Which of 13 crystals of four elements has a formation energy of -3.09 eV/atom, within 0.10 eV/atom? Candidates were calculated one at a time with PBE in GPAW 26.7.0.

The candidates, with their mean atomic mass as already known:

| candidate | mean atomic mass (u) |
|---|---|
| TiIr6SiGe5 (P-6m2) | 122.5 |
| KCa4AsO3 (P-6m2) | 35.8 |
| TaWMo2Si8 (I-4m2) | 65.1 |
| Hf3Al2Pb3C2 (P-4m2) | 123.5 |
| Si8GeSn6C (Cm) | 63.8 |
| Ba3Nb2CdO9 (P-3m1) | 56.9 |
| NaScZr2O6 (Amm2) | 34.6 |
| Zn4TeSe2S (I-4) | 72.4 |
| BaZrInSi2 (Cmmm) | 79.9 |
| ZrSiSn2O8 (Cm) | 40.4 |
| CuPdPtSn (F-43m) | 120.9 |
| Ba2TlCuO5 (P4/mmm) | 69.2 |
| Sr2ZrNbO6 (C2/m) | 45.5 |

Previous results for crystals of four elements indicated that the formation energy mostly rose with the mean atomic mass, those with a higher mean atomic mass having a higher formation energy. The search followed this. The first candidate was TiIr6SiGe5, with a formation energy of -0.24 eV/atom. Since the value exceeded the target, Sr2ZrNbO6, with its lower mean atomic mass of 45.5 u, was taken next, giving -3.05 eV/atom. Its result matched -3.09 eV/atom within the tolerance, which made it the crystal looked for.